# Target volume per atom of AlGa2BAs4 (Pm): scan over strain along [100] under uniaxial stress

The question was at which strain along [100] under uniaxial stress the volume per atom of AlGa2BAs4 (Pm) would come to 21.094 Å³, with a tolerance of 0.008 Å³. Calculations with MACE-MPA-0 in MACE were used to answer it. Runs could be carried out only at -1.5, -0.75, 0, +0.75 and +1.5 %.

Starting at 0 %, the calculation returned 21.055 Å³. Because stretching a crystal usually gives it more volume, a value that was too low pointed towards +1.5 %. The run at +1.5 % gave 21.136 Å³. The last two runs, joined by a straight line, pointed to about +0.72 %. The next run was therefore made at +0.75 %, the nearest available setting, and gave 21.096 Å³. The value fell within the tolerance around the target of 21.094 Å³, which ended the search.